## Finding the pressure that gives La2ScAlO6 (P4/mmm) a chosen density

We want to know at which pressure the density of La2ScAlO6 (P4/mmm) reaches 6.298 g/cm³, within 0.010 g/cm³. We answer this with PET-OMAD-S calculations in UPET 0.3.1. Runs are available at 0, 1.5, 3 and 6 GPa and at no other settings.

A first calculation at 0 GPa returns 6.087 g/cm³. The value obtained so far is too low. Since pressure raises the density, the next run uses 1.5 GPa, which gives 6.139 g/cm³. From the last two results, a linear estimate places the target at roughly 6.1 GPa. The run at 6 GPa, the nearest available setting, yields 6.301 g/cm³. With this result inside the tolerance, we stop after three runs.